Sought is the one among 8 point defects in crystals that contain cadmium whose defect formation energy equals 1.1 eV within 0.1 eV. Each candidate is calculated in turn with PET-MAD-S 1.6 using UPET 0.3.1. The table below lists the maximum shift of a host atom of each candidate, taken from earlier calculations.

```
candidate    crystal structure                                                      defect  max. shift of a host atom (Å)
CaLaCd2                Heusler                         Ca-on-La antisite, cell of 32 atoms                          0.031
CdPb3Te2Se2               R-3m          Se-on-Pb antisite (next to 6 Se), cell of 32 atoms                          0.359
CdSe2                     Pa-3                         Se-on-Cd antisite, cell of 24 atoms                          0.081
Cd2NF                     R-3m                                Cd vacancy, cell of 27 atoms                          0.373
SrCd2Sb2                 P-3m1                                Sr vacancy, cell of 44 atoms                          0.117
MgCdSeS                   P3m1                          S-on-Se antisite, cell of 36 atoms                          0.113
CdPb2SeS2                 P3m1  Se-on-S antisite (next to 3 Cd and 3 Pb), cell of 24 atoms                          0.061
CdAg                 CsCl type                                Cd vacancy, cell of 31 atoms                          0.109
```

Among point defects in crystals that contain cadmium, a larger maximum shift of a host atom has mostly gone with a higher defect formation energy in earlier results, and the search uses this as a guide.

A first calculation, for the Se-on-S antisite in CdPb2SeS2, yields a defect formation energy of 0.1 eV.

Too low. Moving to a larger maximum shift of a host atom, the next choice is the Sr vacancy in SrCd2Sb2 (0.117 Å), which yields 3.6 eV.

Linear estimate from the last two results: a maximum shift of a host atom of about 0.077 Å. Nearest among those left is the Se-on-Cd antisite in CdSe2 with 0.081 Å. Its result is 1.8 eV.

In total, three runs were made. The results of those runs and the rule used to choose candidates suggest that the wanted crystal should have a maximum shift of a host atom from 0.061 Å to 0.081 Å. No candidate left untried lies in that range. The closest result was 1.8 eV, for the Se-on-Cd antisite in CdSe2.